# Finding the biaxial strain in its plane at which WMoSe4 (single layer) reaches a given mean nearest-neighbour distance

The task is to determine at which biaxial strain in its plane the mean nearest-neighbour distance of WMoSe4 (single layer) comes to 2.5235 Å within 0.0010 Å. Each run is a Stillinger-Weber calculation in LAMMPS 22 Jul 2025. The setting cannot be varied freely here, because results can be obtained at -0.5, 0, +0.5 and +1 % and at no other values.

We begin at 0 % and obtain 2.5171 Å.

So far the value is too low. Since stretching a crystal usually moves its atoms apart, the next setting should lie on the side that corrects this, and we therefore try +1 %, which gives 2.5306 Å.

If the last two results are joined by a straight line, the target falls at about +0.47 %. We calculate at +0.5 %, the available setting nearest to it, and get 2.5238 Å.

The result lies within the tolerance, and the search for 2.5235 Å is complete after three runs.

To close the exercise, the table below summarizes each run in the sequence in which it was made.

```
strain (%)  mean nearest-neighbour distance (Å)
0                                        2.5171
1                                        2.5306
0.5                                      2.5238
```